The aim is to find the biaxial strain in the (100) plane at which the density of Ca3Cu2Cl2O4 (I4/mmm) reaches 4.213 g/cm³, to within 0.010 g/cm³. This is answered with PBEsol calculations in VASP. Runs may be carried out at -2, -1, 0, +1 and +2 %, and at no other settings.

Starting at 0 % yields 4.108 g/cm³.

The value so far is too low. Since stretching a crystal usually lowers its density, the next setting lies on the side this indicates, and -1 % gives 4.164 g/cm³.

Fitting a straight line to the last two results puts the target at roughly -1.9 %. The closest setting that can be used is -2 %, and it gives 4.220 g/cm³.

The result is within tolerance, which concludes the search.

A summary of the runs, in the order in which they were undertaken, is given in the following table.

| strain (%) | density (g/cm³) |
|---|---|
| 0 | 4.108 |
| -1 | 4.164 |
| -2 | 4.220 |